The aim here is to find the biaxial strain in the (100) plane at which Ba4BiAs (Cmcm) has a mean nearest-neighbour distance of 3.5511 Å, to within 0.0040 Å. The runs were done with PBE in Quantum ESPRESSO. Bear in mind that we can only look at 0, +0.75, +1.5 and +2.25 %, since those are the settings for which runs can be done here.

At +1.5 %, the starting point, the result is 3.5263 Å. The value so far is too low. Since stretching a crystal usually moves its atoms apart, the next setting to try is +2.25 %, which gives 3.5514 Å. The search is finished: the result lies within the tolerance, reached in two runs.